Search for a target electronic permittivity among crystals of space group R3

The aim is to find which of 11 crystals of space group R3 has an electronic permittivity of 9.76, within 0.20. The electronic permittivity is calculated for one candidate at a time with PBE in the unnamed code.

For each candidate, the band gap has been determined in earlier calculations:

| candidate | band gap (eV) |
|---|---|
| K3SI | 1.8 |
| Mg2ZrTiS6 | 1.1 |
| AlGa2N3 | 2.4 |
| Sc3GaIn2N6 | 1.6 |
| Li3SI | 3.5 |
| Li2ZrTeO6 | 2.8 |
| Sc2AlN3 | 1.8 |
| Al3GaS6 | 1.9 |
| AlB2N3 | 5.0 |
| Sc3Al2GaN6 | 2.7 |
| Sc3Ga2InN6 | 1.8 |

The choice was guided by a trend found in earlier results for crystals of space group R3: where the band gap is larger, the electronic permittivity is mostly lower.

For the first candidate, Sc3Al2GaN6, the electronic permittivity comes out as 6.09. To raise the result, a candidate with a smaller band gap is selected: Mg2ZrTiS6 (1.1 eV), giving 9.80. As the result lies within the tolerance, the search ended with this crystal.